Calculations with PET-OMat-S in UPET 0.3.1 are used to find the biaxial strain in the (001) plane at which the density of Fe5Co3NiPt (Amm2) comes to 9.956 g/cm³, within 0.004 g/cm³. The choice of setting is confined to -2, -1, 0, +1 and +2 %, as runs cannot be performed anywhere else.

A first run was made at 0 %, giving 9.973 g/cm³. It is known that stretching a crystal usually lowers its density. As the current value is too high, +1 % is chosen for the next run, and a value of 9.955 g/cm³ is obtained. The value is accepted, since it falls within the tolerance of the target. The search ends after two runs. By interpolation between the runs, a value of exactly 9.956 g/cm³ is expected at about +0.94 %.